The task is to find, among 14 sheets that contain tin, a crystal whose electron affinity is 2.77 eV within 0.10 eV. Each candidate is computed in turn with LAK in VASP. These values were computed on structures relaxed beforehand with PBEsol.

Earlier calculations give the following values of band gap for the candidates.

```
candidate,band gap (eV)
HfSnS4,1.0
SnPHSe3,1.7
PtSnTeSeS2,0.6
HfSnN2Cl2,2.2
SnPHO3,4.4
ZrSnS4,0.9
ZrTiSn2Se8,0.8
GeSnS4,1.6
ZrTiSn2S8,1.4
Hf2SnSe3S3,1.1
Hf3SnS8,0.9
GeSnSe2S2,0.9
SnPHS3,2.5
GeSnSe4,0.7
```

To guide the choice, we use a trend from earlier results for sheets that contain tin: those with a larger band gap mostly have a smaller electron affinity. We begin with HfSnN2Cl2 and obtain 5.16 eV. To bring the result down, the search picks a crystal with a larger band gap: SnPHO3 (4.4 eV). It gives 1.78 eV. As the value falls short of the target, the next candidate should have a smaller band gap. This is SnPHS3, at 2.5 eV, which gives 3.49 eV. After three runs, the search stops. Given the results and the guiding rule, the wanted crystal should have a band gap between 2.5 eV and 4.4 eV, yet no candidate still untried lies in that range. Of all the crystals computed, SnPHS3 came closest, with 3.49 eV.